Calculations with PET-OMat-S in UPET were used to find at which biaxial strain in the (100) plane the in-plane stress of Fe4Co3Ni (I4/mmm) came to 3.63 GPa, within 0.70 GPa. Only the settings -2.4, -1.2, +1.2 and +2.4 % were open to calculation.

The search began at −2.4 %, where the calculation gave −7.84 GPa. The value so far was too low. Since more stretching needs more tensile stress, the next run used −1.2 %, which gave −3.96 GPa. A straight line through the last two runs reached the target at about +1.1 %. The nearest available setting, +1.2 %, gave 3.51 GPa. This met the tolerance, and the search stopped after three runs.